**Search for the pressure that gives Al2PN (P3m1) the wanted lattice parameter c**

For Al2PN (P3m1), the pressure was sought at which the calculated lattice parameter c equals 5.6785 Å within 0.0070 Å. All runs used LDA in GPAW 26.7.0. At 0, 5, 10 and 15 GPa, and at no other setting, runs could be performed.

A value of 5.7325 Å is obtained in the first run, at 0 GPa. It is known that pressure usually shortens the lattice parameters. With the current value too high, 10 GPa is chosen next and yields 5.6277 Å.

A straight line through the last two runs reaches the target at about 5.2 GPa. The nearest available setting is 5 GPa, which gives 5.6762 Å. With 5.6762 Å at 5 GPa, the target is met after three runs.

For reference, the runs discussed above are summarized below in chronological order.

```
pressure (GPa)   c (Å)
0               5.7325
10              5.6277
5               5.6762
```